The question addressed is which pressure brings the mean nearest-neighbour distance of TiWN2 (R-3m) to 2.099 Å, within 0.001 Å. Answers are obtained from PBEsol calculations carried out in VASP. Within this study, a crystal can be evaluated at 0, 1.5, 3 and 6 GPa only.

The initial setting is 1.5 GPa. This gives 2.109 Å. So far the value is too high. It is known that pressure usually brings the atoms closer together. The search therefore moves to 3 GPa, and the result is 2.105 Å. Drawing a straight line through the two most recent points, one expects the target at roughly 5.2 GPa. The run at 6 GPa, the nearest available setting, gives 2.099 Å. The result lies within the tolerance, so the search is concluded.